We have 12 films that contain indium and want the one whose ionisation energy is 3.73 eV, within 0.04 eV. Each candidate gets its own r2SCAN+D3(BJ) calculation in VASP, one after another. The starting point is a set of structures relaxed with PBEsol, a different method from the one behind these results. Earlier calculations provide the band gap for all of the candidates, collected in this table:

| candidate | crystal structure | film | band gap (eV) |
|---|---|---|---|
| Al2Ga2InP5(100) | I-4m2 | 7.8 Å | 1.4 |
| InSb(11-20) | wurtzite | 9.2 Å | 1.3 |
| Al2InAsP2(100) | Imm2 | 8.0 Å | 1.6 |
| In3SbP2(010) | Imm2 | 12.9 Å | 0.8 |
| AlInAsP(11-20) | P3m1 | 8.2 Å | 2.0 |
| GaInAs2(010) | Cm | 6.2 Å | 0.5 |
| In2BiP(110) | – | 8 Å, Bi at the surface | 0.3 |
| InN(110) | zinc blende | 8.8 Å | 0.6 |
| In3As2N(11-20) | P3m1 | 6.0 Å | 0.6 |
| Al2InSbAs2(010) | Imm2 | 8.5 Å | 0.8 |
| InAs(110) | zinc blende | 12.9 Å | 0.9 |
| AlGa2InO6(100) | – | 12 Å, In at the surface | 3.0 |

What guides the choice is a trend in earlier results for films that contain indium: where the band gap is larger, the ionisation energy is mostly higher too.

The first calculation is for Al2InAsP2(100), and the result is 5.70 eV. The result is too high, so a crystal with a smaller band gap comes next: In2BiP(110), with a band gap of 0.3 eV. It gives 3.72 eV. So the search stops here, since this crystal is the one we were after, found after two runs.